## Setting the volume per atom for a given pressure of Ca2C (antifluorite)

This page records a search for the volume per atom that gives Ca2C (antifluorite) a pressure of 1.8 GPa, within 0.2 GPa. All runs were made with PBE in the unnamed code. Only the settings 20.054, 20.415, 20.675 and 21.915 Å³ can be used for the runs.

A starting run at 20.675 Å³ yields 0.0 GPa.

Because a smaller volume means a higher pressure, a value that is too low indicates on which side the next setting should lie. The setting 20.054 Å³ was taken and yielded 1.8 GPa.

With this, the target of 1.8 GPa is met within the tolerance, and the search is ended.